Search across 11 films with (001) faces. Target net spin moment per atom: 0.64 μB ± 0.04 μB. Each candidate is run with PBEsol in SIESTA. For each candidate, density of states near the Fermi level is already known from earlier calculations:

```
candidate        crystal structure                     film  DOS within 0.2 eV of the Fermi level (states/eV per atom)
Na2CdFeAs2(001)              P-4m2                   21.6 Å                                                      0.705
ZrTiCu(001)                      –  11 Å, Ti at the surface                                                      1.010
Ni4Pd(001)                    C2/m                    5.3 Å                                                      1.898
Ti3O5(001)                    Cmcm                   14.9 Å                                                      0.496
Co4Ni(001)                    Immm                   12.2 Å                                                      1.170
AlNiRu(001)                   Cmcm                    3.8 Å                                                      1.160
Co3Ni2Pt(001)                    –  10 Å, Co at the surface                                                      1.296
SrNiO2(001)                   Cmcm                    5.6 Å                                                      0.718
NiPd(001)                        –   9 Å, Pd at the surface                                                      1.526
CoCu2(001)                  I4/mmm                   16.5 Å                                                      0.853
CrCoSi2(001)                  P2_1                    9.0 Å                                                      0.606
```

Guide for the selection: in earlier results for films with (001) faces, densities of states near the Fermi level and net spin moments per atom mostly rise together.

Starting point Ti3O5(001), result 0.00 μB. Result too low. Next candidate AlNiRu(001), density of states near the Fermi level 1.160 states/eV per atom, higher than before. Result 0.33 μB. The last two points, joined by a straight line, reach the target at density of states near the Fermi level ≈ 1.784 states/eV per atom. Next Ni4Pd(001) (1.898 states/eV per atom): 0.66 μB. Match found after three runs: this is the crystal that was sought.